At which pressure would the volume per atom of TaNbN2 (P3m1) come to 13.074 Å³, within 0.050 Å³? We answered this with PET-OMat-S runs in UPET. The search was limited to the settings for which runs were possible, namely 0, 5, 10 and 20 GPa.

Starting at 0 GPa, we obtained 13.353 Å³.

The value was too high. Since pressure lowers the volume per atom, the next run used 10 GPa, which gave 12.802 Å³.

A straight line through the last two runs reached the target at about 5.1 GPa. The nearest available setting was 5 GPa, which gave 13.056 Å³.

That result lay close enough to the target of 13.074 Å³, so no further runs were made.